Biaxial strain in the (010) plane as a control on the density of ZrSnPb2O6 (Pmm2)

This search targets a density of 8.24 g/cm³, within 0.02 g/cm³, for ZrSnPb2O6 (Pmm2). The variable is the biaxial strain in the (010) plane, and PET-OMAD-S calculations in UPET 0.3.1 supply each value. Runs are available at 0, +1.2, +2.4 and +3.6 % and at no other settings.

We begin at 0 % and obtain 8.51 g/cm³. The value so far is too high. Since stretching a crystal usually lowers its density, the search moves to +1.2 %, which gives 8.37 g/cm³.

A linear estimate places the target at about +2.3 %. Taking the nearest available setting, +2.4 %, we obtain 8.24 g/cm³. This meets the target of 8.24 g/cm³ within the tolerance, so no further runs are needed.